Which of 11 films that contain titanium has an ionisation energy of 6.6 eV, within 0.1 eV? The candidates were calculated one at a time with PBEsol in Quantum ESPRESSO to answer this.

For each candidate, the mean nearest-neighbour distance is already known from previous calculations and is shown below.

| candidate | crystal structure | film | mean nearest-neighbour distance (Å) |
|---|---|---|---|
| CaTiO3(001) | Pnma | 8.0 Å | 1.96 |
| KLaTiO4(100) | P4/nmm | 9.5 Å | 2.10 |
| TiSiGeC(11-20) | P3m1 | 5.4 Å | 2.01 |
| BaSrTiO4(100) | I4mm | 9.8 Å | 2.13 |
| HfTiO4(100) | I-4m2 | 5.8 Å | 1.89 |
| CsRbTiF6(11-20) | P3m1 | 9.1 Å | 2.08 |
| SrCaTi2O6(100) | I-42m | 5.4 Å | 1.94 |
| TiSiO4(100) | Pmn2_1 | 4.2 Å | 1.71 |
| TiPtGe2(100) | Pmn2_1 | 3.7 Å | 2.47 |
| TiNiO3(0001) | R-3 | 9.0 Å | 1.84 |
| Li2TiO3(010) | Immm | 5.9 Å | 1.92 |

The choice of candidates was guided by a trend seen earlier for films that contain titanium: where the mean nearest-neighbour distance is larger, the ionisation energy is mostly lower. The first calculation, for TiSiGeC(11-20), gives an ionisation energy of 4.7 eV. Being too low, the result leads to TiSiO4(100), a candidate with a smaller mean nearest-neighbour distance of 1.71 Å. Its calculation gives 6.6 eV. This crystal meets the target within the tolerance and ends the search.